## Finding the right longitudinal speed of sound among crystals that contain barium

To find which of 15 crystals that contain barium has a longitudinal speed of sound of 6.734 km/s within 0.200 km/s, we run r2SCAN calculations in the unnamed plane-wave code, one candidate at a time.

Each candidate's mean nearest-neighbour distance has been calculated before, and the values are gathered here.

| candidate | structure | mean nearest-neighbour distance (Å) |
|---|---|---|
| BaCaTi2O6 | Fm-3m | 2.1268 |
| Ba2InOsO6 | Fm-3m | 2.1769 |
| BaTi2PbO6 | Fm-3m | 2.1467 |
| BaZrAg2Te4 | Cmm2 | 2.8377 |
| BaClF | P4/nmm | 2.8429 |
| Ba2SrF6 | P-3m1 | 2.5789 |
| Ba2NbRuO6 | Fm-3m | 2.1781 |
| BaCaSn2O6 | P4/mmm | 2.1909 |
| BaZr2SnO6 | Pmm2 | 2.1539 |
| Ba3P | P6_3/mcm | 3.1416 |
| BaBe3O4 | P-62c | 1.7292 |
| BaTe | rock salt | 3.5315 |
| Ba2ZrHfO6 | P4/mmm | 2.2649 |
| BaSr3Sb2O | I4mm | 2.9211 |
| BaCaAlRuO6 | F-43m | 2.0861 |

Earlier work on crystals that contain barium suggests a helpful rule for them: where the mean nearest-neighbour distance is larger, the longitudinal speed of sound is mostly lower. This guides the choice.

1. The search opens with BaZr2SnO6, and its longitudinal speed of sound is 6.022 km/s.
2. The last result is too low, which points to a crystal with a smaller mean nearest-neighbour distance. For BaCaAlRuO6, with 2.0861 Å, we get 7.565 km/s.
3. Since the result is above the target, the next candidate should have a larger mean nearest-neighbour distance. We pick BaTi2PbO6 (2.1467 Å), which gives 6.844 km/s.

That makes it the crystal the search was after, and it ends after three runs.